The aim is to find, among 11 films that contain carbon, one with an electron affinity of 3.7 eV (tolerance 0.1 eV). Each candidate is calculated in turn with PBE in CP2K. Before these calculations, all crystal structures were relaxed with PBEsol.

Earlier calculations give the following band gaps for the candidates:

| candidate | crystal structure | film | band gap (eV) |
|---|---|---|---|
| Si6Ge3C(010) | Cm | 7.5 Å | 0.18 |
| BaCO3(100) | C2/m | 13.5 Å | 3.98 |
| SiC(10-10) | wurtzite | 8.0 Å, H-capped | 3.08 |
| Zr4As4C(100) | I4/mmm | 4.6 Å | 0.55 |
| SnC(11-20) | wurtzite | 3.6 Å, H-capped | 3.98 |
| TiSiC2(10-10) | P6_3mc | 14.0 Å | 0.52 |
| Si2GeC(100) | Pmn2_1 | 8.5 Å | 0.36 |
| Mg3NiC4(010) | Immm | 8.6 Å | 0.34 |
| Y4SeC2S(11-20) | – | 7 Å, S at the surface | 0.79 |
| Pt2GeCO2(010) | Pc | 10.8 Å | 0.52 |
| Si2Ge5C(11-20) | P3m1 | 7.5 Å | 0.37 |

For films that contain carbon, previous results show a trend: larger band gap, mostly smaller electron affinity. The choice of candidates follows it.

Si2Ge5C(11-20) first: 4.2 eV.

Above target, so the next candidate has a larger band gap: Y4SeC2S(11-20) at 0.79 eV. It gives 2.4 eV.

Too low, so next a crystal with a smaller band gap: TiSiC2(10-10) (0.52 eV), which gives 4.4 eV.

A straight line through the last two results puts the target at a band gap of about 0.61 eV. The closest remaining candidate is Zr4As4C(100) (0.55 eV), which gives 3.8 eV.

This crystal meets the target within the tolerance. Total: four runs.